### Selecting one of the crystals of space group F-43m by its density

Which of 10 crystals of space group F-43m has a density of 9.007 g/cm³, within 0.200 g/cm³? The density is calculated for one candidate at a time, with MACE-MPA-0 in MACE 0.3.16.

The table lists the candidates with their known mean atomic mass.

```
candidate   mean atomic mass (u)
SrCaHfAlO6                    43
SrCaZrHfO6                    49
FeCoIrSi                      84
LaTiFePbO6                    55
LiInAgPd                      84
SrCaTiNbO6                    36
InCoNiCu                      74
CaMn4ZnSe8                    68
Al4CdCuO8                     29
LaNbAlPbO6                    56
```

Earlier results for crystals of space group F-43m suggest a rule. A higher mean atomic mass mostly comes with a higher density. Candidates were chosen with this in mind. The first calculation, for SrCaZrHfO6, gives 5.732 g/cm³. The result is too low. The next crystal, FeCoIrSi, has a higher mean atomic mass of 84 u. It yields 11.221 g/cm³. By a linear estimate, the target lies at a mean atomic mass of about 70 u. The nearest candidate left is CaMn4ZnSe8 (68 u). It gives 4.790 g/cm³. The last two results define a straight line. It reaches the target near a mean atomic mass of 78 u. InCoNiCu, with 74 u, is closest. It yields 9.098 g/cm³. This is the crystal that was looked for. No further crystals were checked.